Task: which of 11 films that contain phosphorus has a band gap of 0.47 eV, within 0.05 eV? We calculate the band gap with PBEsol in GPAW, one candidate at a time.

The table below shows the mean nearest-neighbour distance for each candidate. These values come from earlier calculations.

```
candidate         crystal structure                    film  mean nearest-neighbour distance (Å)
TaP(110)                     I4_1md                   8.2 Å                                 2.46
InSb2P3(11-20)                P-6m2                   6.9 Å                                 2.50
ZnP2(001)                         –  14 Å, P at the surface                                 2.22
Al6As5P(010)                     Cm                  12.0 Å                                 2.41
CdGeP2(110)                   I-42d                   4.0 Å                                 2.31
Li3P(10-10)                P6_3/mmc                  14.6 Å                                 2.38
Si2P2S(010)                  Cmc2_1                  12.5 Å                                 2.18
Al2In3As2P3(010)                 Cm                   6.1 Å                                 2.43
Ta2NbP3(10-10)                P-62m                   9.9 Å                                 2.48
MgGeP2(110)                   I-42d                   6.1 Å                                 2.34
Mo2AsP(100)                  Pmn2_1                   6.5 Å                                 2.39
```

Among films that contain phosphorus, the band gap is mostly smaller where the mean nearest-neighbour distance is larger. This is known from earlier results. We choose candidates with it in mind.

1. The search begins with Al6As5P(010), which gives 0.94 eV.
2. Too high. We move to a larger mean nearest-neighbour distance and choose InSb2P3(11-20), whose mean nearest-neighbour distance is 2.50 Å. The result is 0.00 eV.
3. A straight line through the last two results puts the target at a mean nearest-neighbour distance of about 2.46 Å. Of the crystals left, TaP(110) comes nearest, with 2.46 Å. It gives 0.00 eV.
4. Too low. We move to a smaller mean nearest-neighbour distance and choose Al2In3As2P3(010), whose mean nearest-neighbour distance is 2.43 Å. The result is 0.45 eV.

This value is close enough to 0.47 eV. We have found our crystal.